# Maximum zone-centre phonon frequency without LO shift of SiO2 (Imma) as a function of biaxial strain in the (100) plane

For SiO2 (Imma), the biaxial strain in the (100) plane is sought at which the maximum zone-centre phonon frequency without LO shift equals 1231 cm⁻¹, within 3 cm⁻¹. Calculations with PBE, carried out in the unnamed code, provide the answer. It should be understood that results can be obtained solely at -0.8, 0, +0.8 and +1.6 %.

At 0 %, the starting point, the result is 1214 cm⁻¹. The result lies below the target. To establish which way to move, a second run is made at +0.8 %, yielding 1193 cm⁻¹. On a linear estimate from the preceding two runs, the target should be met near -0.65 %. The next run is at -0.8 %, the nearest setting available, and gives 1232 cm⁻¹. It agrees with the target of 1231 cm⁻¹ within the tolerance, which concludes the search.